The goal is a band gap of 0.879 eV, within 0.090 eV, found among 10 crystals that contain selenium. The band gap of each candidate is calculated in turn with HSEsol in VASP 6.6.1. The structures come from an earlier relaxation with PBEsol. For guidance, here is the known mean atomic mass of each candidate.

\begin{tabular}{lrr}
\hline
candidate & structure & mean atomic mass (u) \\
\hline
NbCu3Se4 & P-43m & 74.93 \\
MgHgTeSe & Pmm2 & 107.87 \\
Cd8Se5S3 & P2/m & 86.89 \\
Mn2TeSe & Cm & 79.11 \\
ScSnSe2I & I-4m2 & 89.70 \\
ScInSeS & R3m & 67.70 \\
HgSe & P6\_3mc & 139.78 \\
CdSnTeSe & P3m1 & 109.42 \\
MgCdSeS & P3m1 & 61.94 \\
GaTlSeS & Fmmm & 96.28 \\
\hline
\end{tabular}

Among crystals that contain selenium, a higher mean atomic mass has mostly gone with a smaller band gap in earlier results. That guides the choice here. We start with Mn2TeSe and get 2.276 eV. The result is too high. We move to CdSnTeSe, whose mean atomic mass is higher at 109.42 u, and get 0.000 eV. Drawing a straight line through the last two results, the target should lie near a mean atomic mass of 97.71 u. The closest remaining candidate is GaTlSeS (96.28 u), which gave 0.891 eV. Found it after three runs. The search ends.